I searched for the pressure that gave SrTi2PbO6 (I-42m) a change in volume per atom of −5.6 % within 0.3 %, calculating each setting with PBEsol in GPAW. The set of settings open to calculation was 4, 8, 12 and 16 GPa, and nothing else.

The starting point was 4 GPa, and the run there gave −2.0 %.
The result from the first run, made at an end setting, was too high. Because no setting existed past that end, the search could only continue in one direction, and 8 GPa gave −3.9 %.
From a linear estimate based on the last two runs, the target lay at about 11.6 GPa. I used 12 GPa, the nearest setting available, and got −5.5 %.
That was within the tolerance of the target, so the search stopped there.

For reference, these were all the runs, in the order they were done:

```
pressure (GPa)  change in volume (%)
4                               −2.0
8                               −3.9
12                              −5.5
```